Which biaxial strain in the (100) plane brings the band gap of Ta2Te2O9 (Fdd2) to a set value

The task is to find the biaxial strain in the (100) plane at which the band gap of Ta2Te2O9 (Fdd2) reaches 2.95 eV, within 0.01 eV. We answer it with revTPSS calculations in VASP. The crystal structures had been relaxed beforehand with a different method, PBEsol. Here the available settings are 0, +0.5, +1 and +1.5 %, and results exist for no others.

Starting at 0 %, the result is 2.86 eV. We started at one end of the available settings, and the value there is too low. Only the settings on the opposite side can help, so the next run uses +1 % and yields 3.02 eV. Drawing a straight line through the last two results, we expect the target near +0.56 %. We therefore run at +0.5 %, the closest available setting, and obtain 2.94 eV. With this result inside the tolerance, the search is finished.

The following table gathers the runs from the steps above, kept in the sequence in which they were made.

```
strain (%)	band gap (eV)
0	2.86
1	3.02
0.5	2.94
```